# Shear strain between [0001] and [11-20] as a control parameter for the mean nearest-neighbour distance of Nb4AlRuC2 (P-3m1)

The question addressed here is at which shear strain between [0001] and [11-20] the mean nearest-neighbour distance of Nb4AlRuC2 (P-3m1) reaches 2.294 Å, within 0.002 Å. It is answered by PET-OMAD-S calculations in UPET. Calculations can be carried out only at 0, +2.25, +4.5 and +6.75 %.

The search begins at 0 %, where the value is 2.324 Å. The search began at an extreme of the available settings. The value obtained there was too high, which leaves only settings on one side. Of these, +4.5 % is taken next and gives 2.302 Å. A linear estimate from the last two runs gives about +6.1 %. Since +6.75 % is the nearest available setting, it is used next, yielding 2.293 Å. Since this is within the tolerance, the search terminates here, having required three runs.